For SnBi2Te4 (I-4m2), the pressure is sought at which the change in volume per atom equals -5.3 % within a tolerance of 0.4 %. The calculations are done with PET-OMAD-S in UPET. Calculations can be carried out only at the following settings: 1, 2, 3 and 4 GPa.

The initial calculation at 1 GPa yields -2.4 %. The first run, at the extreme setting, gave a value that was too high, which leaves only one direction open. The run at 3 GPa comes next and yields -6.3 %. Since the results at 1 GPa and 3 GPa enclose the target, 2 GPa is chosen next, between the two. The result is -4.5 %. No available setting meets the target of -5.3 %. The neighbouring settings 2 GPa and 3 GPa bracket it, yet both results fall outside the tolerance. The nearest is 2 GPa, at -4.5 %, and linear interpolation between the two places the target at about 2.4 GPa.